## Matching a desired formation energy across crystals of space group P-3m1 that contain lead

To find a crystal among 10 crystals of space group P-3m1 that contain lead with a formation energy of 0.251 eV/atom (within 0.007 eV/atom), candidates were calculated one after another at the PBE level using GPAW.

From earlier calculations, the volume per atom is available for all candidates. These values are listed below.

| candidate | volume per atom (Å³) |
|---|---|
| GePb2 | 36.49 |
| Pb3TeS2 | 29.51 |
| HgSnPb4S6 | 25.68 |
| HgPb2Se3 | 27.98 |
| ZrVPb2S6 | 24.56 |
| CdPb2Te3 | 32.83 |
| HgSnPb4Se6 | 28.56 |
| HgSnPb4Te6 | 33.67 |
| Ge2PbSe3 | 24.90 |
| ZnPb2Se3 | 26.06 |

Earlier results for crystals of space group P-3m1 that contain lead show that those with a larger volume per atom mostly have a higher formation energy. This guides the choice among the candidates.

The search starts with CdPb2Te3, which yields a formation energy of -0.355 eV/atom. As the result is too low, GePb2 was taken next because of its larger volume per atom, 36.49 Å³, and it gives 0.248 eV/atom. The search therefore ends with this crystal, which is the one that was sought.